At what pressure does the mean nearest-neighbour distance of Zr2Sn2SeS7 (P3m1) come to 2.566 Å within 0.001 Å? I determined this with PBE+D3(BJ) calculations in VASP 6.6.1. The available runs cover 0, 0.5, 1 and 2 GPa and nothing in between.

The run at 1 GPa comes out at 2.573 Å.

With the value too high, I used what is known from physics: pressure usually brings the atoms closer together. That pointed me to 2 GPa, and the run gave 2.566 Å.

This result meets the target within the tolerance, and two runs were enough.